## Finding a crystal with a chosen band gap among crystals that contain nitrogen

I searched 15 crystals that contain nitrogen for a band gap of 0.699 eV, allowing 0.100 eV either way, calculating one candidate at a time with PBEsol in Quantum ESPRESSO. I already had the mean atomic mass of each candidate. The list follows.

| candidate | structure | mean atomic mass (u) |
|---|---|---|
| La4B2N5 | C2/m | 58.8 |
| Ga5SbP2N2 | R3m | 56.0 |
| Zr4HfN5 | I4/m | 61.3 |
| Al2GaN3 | Pm | 27.6 |
| Al3In2As4N | R3m | 62.4 |
| Y7GaN8 | P-6m2 | 50.3 |
| Mg4SiGeSn2N8 | P1 | 34.2 |
| Sc2GaInN4 | Cmmm | 41.3 |
| ScIn2BN4 | Cm | 42.7 |
| Hf3Nb2WN6 | Cmmm | 82.4 |
| MgAl4GeN6 | Cm | 24.1 |
| Sc4Al3N7 | R3m | 25.6 |
| HfNb2MoN4 | Pmm2 | 64.5 |
| Ti4In2CN | P-3m1 | 55.9 |
| ScGa2InB4N8 | C2 | 28.4 |

Earlier results show that, among crystals that contain nitrogen, a higher mean atomic mass mostly goes with a smaller band gap. This guided which candidate I tried next.

The first candidate was Hf3Nb2WN6. Its band gap came out as 0.000 eV. The result was below the target, so the next run was HfNb2MoN4, with its lower mean atomic mass of 64.5 u. It gave 0.000 eV. The value lies below the target, so I went on to Ga5SbP2N2, whose mean atomic mass is lower (56.0 u). It gave 0.000 eV. That is too low, so I moved to a crystal with a lower mean atomic mass: ScIn2BN4, at 42.7 u. It gave 0.647 eV. Since this result is within the tolerance, I stopped here. This is the crystal the search was for.